# Finding the strain along [001] under uniaxial stress at which FeNi (P4/mmm) reaches a target maximum zone-centre phonon frequency without LO shift

Calculations with PBE in the unnamed code are used to find the strain along [001] under uniaxial stress at which the maximum zone-centre phonon frequency without LO shift of FeNi (P4/mmm) equals 294.5 cm⁻¹ within 0.8 cm⁻¹. The available settings are -1.5, -0.75, 0, +0.75 and +1.5 %. No other setting can be run.

First, 0 %: the run gives 287.2 cm⁻¹. The value is too low. One run gives no direction, so the next run is at -0.75 %, giving 291.0 cm⁻¹. A straight line through the last two runs reaches the target at about -1.44 %. The nearest available setting, -1.5 %, gives 294.7 cm⁻¹. Since the result is within the tolerance, the search ends.